### Si5Ge3Sn2 (R3m): strain along [0001] under uniaxial stress required for a specified transverse strain

For Si5Ge3Sn2 (R3m), the strain along [0001] under uniaxial stress is varied until the transverse strain reaches 0.199 % within 0.040 %. All runs use LDA in CP2K. Runs are available only at the following settings: -2.4, -1.2, +1.2 and +2.4 %.

At +2.4 %, the first run yields -0.413 %. The result is too low, and because a crystal that is stretched in one direction usually shrinks across it, the search moves to -1.2 %. This run gives 0.226 %. This value is close enough to the target, and the search stops here. Exactly 0.199 % would follow at about -1.05 %, by interpolation between the runs.